We seek the pressure that brings the volume per atom of SiO2 (Cc) to 12.5 Å³. The tolerance is 0.2 Å³. Calculations use PBEsol in VASP. Calculations are available only at 0, 2, 4 and 6 GPa.

A first run at 0 GPa yields 15.5 Å³. The value so far is too high. Since pressure lowers the volume per atom, the next run uses 2 GPa. It gives 14.0 Å³. The last two runs suggest, by a straight line, about 4.0 GPa. The closest setting we can use is 4 GPa. It yields 13.1 Å³. A linear estimate from the last two runs gives about 5.3 GPa. We run at 6 GPa, the closest setting, and obtain 12.5 Å³. The target is reached within the tolerance. In total, four runs were made.